Question: which of these 12 crystals that contain zinc reaches a density of 4.5 g/cm³, within 0.3 g/cm³? We answer it with PBEsol in VASP, one candidate per run. The table below lists the known mean atomic mass of each candidate.

| candidate | structure | mean atomic mass (u) |
|---|---|---|
| Mg3ZnSeS3 | Pmm2 | 39.18 |
| CaZn2SbP | P3m1 | 64.71 |
| Zn4BeCdHg2Te4Se4 | Fmm2 | 100.65 |
| Zn2GaAgS4 | Ama2 | 54.57 |
| MgZn4CdSe6 | C2 | 72.67 |
| ZnCd3Te4 | P-43m | 114.13 |
| MgZnBiI | P3m1 | 106.39 |
| ZnNiW6 | Pm-3 | 153.39 |
| ZnHgSeO | P3m1 | 90.23 |
| MgZn4In3Pt4 | Pmm2 | 117.55 |
| VZn6Mo | P4/mmm | 67.40 |
| Zn4Ni | I4/mmm | 64.04 |

Among crystals that contain zinc, the density is mostly higher where the mean atomic mass is higher. This is known from earlier results. We choose candidates with it in mind. For Zn4BeCdHg2Te4Se4, the first candidate, the density is 6.3 g/cm³. This is too high. So we pick a crystal with a lower mean atomic mass: ZnHgSeO, with 90.23 u. It gives 8.0 g/cm³. The result for ZnHgSeO moved away from the target. This goes against the rule of thumb. So the mean atomic mass is not all that counts. We continue the search. With the value too high, Zn4Ni is chosen next for its lower mean atomic mass of 64.04 u. The calculation returns 6.7 g/cm³. The value is above the target. So the next crystal should have a lower mean atomic mass. Mg3ZnSeS3 has 39.18 u, and it gives 2.9 g/cm³. From the last two points, a straight line suggests a mean atomic mass near 49.65 u. We take Zn2GaAgS4, which has 54.57 u. The result is 4.5 g/cm³. So this crystal is the one we wanted. We stop.